The task is to find a crystal with an ionisation energy of 5.06 eV among 11 films that contain phosphorus. A result within 0.03 eV counts. We run PBEsol in VASP 6.6.1, one candidate at a time.

From earlier calculations, we have the following values of band gap.

| candidate | crystal structure | film | band gap (eV) |
|---|---|---|---|
| Ga2In3As3P2(11-20) | R3m | 8.3 Å | 1.1 |
| LaZnPO(101) | P4/nmm | 10.9 Å | 1.0 |
| Al2In3As3P2(11-20) | R3m | 4.1 Å | 1.7 |
| GaAlP2(11-20) | P3m1 | 11.5 Å | 1.4 |
| SiGeP2(010) | Cm | 3.5 Å | 0.5 |
| Al3AsP2(010) | Imm2 | 11.7 Å | 1.0 |
| Ga3In2As4P(100) | I-4m2 | 6.1 Å | 0.2 |
| GaPO4(100) | I-4 | 9.9 Å | 3.2 |
| Ga4SbAsP2(010) | Cm | 8.0 Å | 0.9 |
| AlGaPN(11-20) | P3m1 | 8.6 Å | 1.1 |
| Al2Ga2P3Cl3(100) | C2 | 10.2 Å | 1.3 |

For films that contain phosphorus, past results show a trend. When the band gap is larger, the ionisation energy is mostly higher as well. We let this guide the search.

Our first calculation is for LaZnPO(101). It gives 2.86 eV. With the result below the target, the search moved to Al2In3As3P2(11-20), whose band gap is larger at 1.7 eV, and obtained 5.46 eV. From a straight line through the last two results, we expect the target near a band gap of 1.6 eV. Among those left, GaAlP2(11-20) is nearest, with 1.4 eV. There we get 5.57 eV. The value for GaAlP2(11-20) went the wrong way. A rule of thumb is only a tendency. Clearly the band gap is not the whole story. We keep searching. Since the value exceeds the target, the next candidate should have a smaller band gap. This is Ga2In3As3P2(11-20), at 1.1 eV, which yields 5.08 eV. That is our crystal. In total we made four runs.